## The biaxial strain in the (0001) plane needed for a chosen volume per atom in AlGa3PN3 (P3m1)

For AlGa3PN3 (P3m1), which biaxial strain in the (0001) plane brings the volume per atom to 13.830 Å³, within 0.020 Å³? We calculate it with PBE, using VASP. The available runs are at -0.75, 0, +0.75 and +1.5 % only.

The first run, at 0 %, gives 13.663 Å³.

We are too low at the moment. We know that stretching a crystal usually gives it more volume. That points to +1.5 %, which gives 13.975 Å³.

A linear estimate through the last two runs points to about +0.80 %. We run the nearest setting, +0.75 %, and obtain 13.819 Å³.

This is close enough to 13.830 Å³, within the tolerance. The search ends after three runs.